### Picking one of the crystals of space group C2/m by its bulk modulus

The task is to find which of 11 crystals of space group C2/m has a bulk modulus of 86.7 GPa, within 5.0 GPa. The bulk modulus is calculated one candidate at a time with SevenNet-0+D3(BJ) in SevenNet.

Previous calculations provide the mean nearest-neighbour distance of all candidates, as follows:

```
candidate  mean nearest-neighbour distance (Å)
TaGaO4                                    1.90
Y2Cu3BiO6                                 1.94
Y2InCu3O6                                 1.93
Sr2CdTeO6                                 2.09
Sr3Ca2O5                                  2.45
AlGaCu2O4                                 1.89
ScInCu2O4                                 1.92
Sb4Te3S3                                  2.79
Cd2HgF6                                   2.36
BiSbTeSe2                                 2.87
Ca2HfSnO6                                 2.12
```

The choice is guided by earlier results for crystals of space group C2/m: in those, a larger mean nearest-neighbour distance mostly came with a lower bulk modulus. I started with Sr2CdTeO6, which gives 114.0 GPa. The value is too high. Going to a larger mean nearest-neighbour distance leads to Cd2HgF6 at 2.36 Å, which gives 84.8 GPa. This is close enough to the target of 86.7 GPa, so the search ends here, after two runs.